Calculations with MS1 in VASP are made, one candidate after another, to find which of 16 crystals that contain aluminium reaches a formation energy of -3.458 eV/atom within 0.050 eV/atom.

Listed below is the mean nearest-neighbour distance of each candidate, as found in earlier calculations.

```
candidate   structure  mean nearest-neighbour distance (Å)
Al2GeSe         I-42d                                2.468
Al2CoIr       Heusler                                2.530
LaAlSe3          R-3c                                2.633
Al2PtIr       Heusler                                2.618
TiAl           P4/mmm                                2.817
Al2TeS2        I4_1md                                2.344
Al2CuIr       Heusler                                2.582
AlAuTe2         I-42d                                2.666
Al5Mo            R-3c                                2.719
Al2Ru            Fddd                                2.572
Al5W             R-3c                                2.717
Al6SbAs3P2       P3m1                                2.446
Sc3AlInN5         R3m                                2.216
LaAlO3           R-3c                                2.024
Al3Ni2Ru       P4/mmm                                2.510
NbAl5            R-3c                                2.744
```

Earlier results for crystals that contain aluminium show that those with a larger mean nearest-neighbour distance mostly have a higher formation energy. This guides the choice of candidates.

1. The first candidate is Al2Ru, for which the formation energy comes out as -0.754 eV/atom.
2. This is too high, so a crystal with a smaller mean nearest-neighbour distance is taken next: Sc3AlInN5, whose mean nearest-neighbour distance is 2.216 Å. It gives -1.332 eV/atom.
3. A smaller mean nearest-neighbour distance is called for, as the last value was too high. For LaAlO3, with a mean nearest-neighbour distance of 2.024 Å, the calculation gives -3.477 eV/atom.

The search thus ends with this crystal, whose value matches the target of -3.458 eV/atom within the tolerance.